**A crystal with a chosen substitution energy from among selenium-doped crystals that contain antimony**

This section follows a search among 11 selenium-doped crystals that contain antimony for a substitution energy of -0.50 eV, within 0.03 eV, in which the candidates are calculated one at a time with PET-MAD-S 1.6 in UPET. As a starting point, the following table lists the change in volume per atom for each candidate, as known from earlier calculations.

<table>
<tr><th>candidate</th><th>crystal structure</th><th>defect</th><th>change in volume (%)</th></tr>
<tr><td>NiSbS</td><td>P2_13</td><td>Se-doped, cell of 24 atoms</td><td>1.11</td></tr>
<tr><td>GaIn2Sb2As</td><td>P3m1</td><td>Se-doped, cell of 36 atoms</td><td>-0.64</td></tr>
<tr><td>SrAg4Sb2</td><td>R-3m</td><td>Se-doped, cell of 28 atoms</td><td>-0.71</td></tr>
<tr><td>In4SbAs2P</td><td>P3m1</td><td>Se-doped, cell of 32 atoms</td><td>1.51</td></tr>
<tr><td>AlGa4Sb5</td><td>R3m</td><td>Se-doped, cell of 30 atoms</td><td>-0.44</td></tr>
<tr><td>InAlSb2</td><td>P-4m2</td><td>Se-doped, cell of 32 atoms</td><td>-0.90</td></tr>
<tr><td>AlInSbN</td><td>R3m</td><td>Se-doped, cell of 28 atoms</td><td>-1.15</td></tr>
<tr><td>InSb</td><td>zinc blende</td><td>Se-doped, cell of 32 atoms</td><td>-0.56</td></tr>
<tr><td>Ga3Sb2As</td><td>P3m1</td><td>Se-doped, cell of 24 atoms</td><td>-0.77</td></tr>
<tr><td>In6SbAs5</td><td>Pm</td><td>Se-doped, cell of 24 atoms</td><td>1.01</td></tr>
<tr><td>AlGaSbP</td><td>R3m</td><td>Se-doped, cell of 28 atoms</td><td>1.79</td></tr>
</table>

Among selenium-doped crystals that contain antimony, a larger change in volume per atom has mostly gone together with a higher substitution energy in earlier results. The search makes use of this tendency.

A first calculation, for Se-doped AlGaSbP, gives -0.14 eV. As the last result is too high, we move to Se-doped In6SbAs5, whose change in volume per atom is smaller at 1.01 %, and obtain -0.51 eV. That agrees with -0.50 eV within the tolerance, so this crystal is the one we were looking for.